Formation energy among crystals of space group Cm

Which of 11 crystals of space group Cm has a formation energy of −1.75 eV/atom, within 0.10 eV/atom? The formation energy is calculated with PBEsol in CP2K, one candidate at a time.

The mean nearest-neighbour distance of every candidate has been calculated before. These values appear in the table.

| candidate | mean nearest-neighbour distance (Å) |
|---|---|
| Si4Ge2Sn3C5 | 2.057 |
| Al8In2SbAs4P5 | 2.436 |
| ZrHf3O8 | 1.981 |
| Y3Sc2AlN6 | 2.220 |
| Al5NiCu | 2.537 |
| SbAsTe2S | 2.758 |
| Ba2Sr2CaO5 | 2.508 |
| ZrTi3O8 | 1.879 |
| Al2In4SbAs5 | 2.555 |
| Pt5Mo | 2.728 |
| Al8In2Sb4AsP5 | 2.471 |

Earlier results for crystals of space group Cm show that a larger mean nearest-neighbour distance mostly goes with a higher formation energy. This guides the choice among these candidates. First comes Al8In2Sb4AsP5. The calculated formation energy is −0.28 eV/atom. The result is above the target, so we pick a crystal with a smaller mean nearest-neighbour distance. This is Y3Sc2AlN6, with 2.220 Å. It yields −1.79 eV/atom. The search ends with Y3Sc2AlN6, at −1.79 eV/atom, after two runs.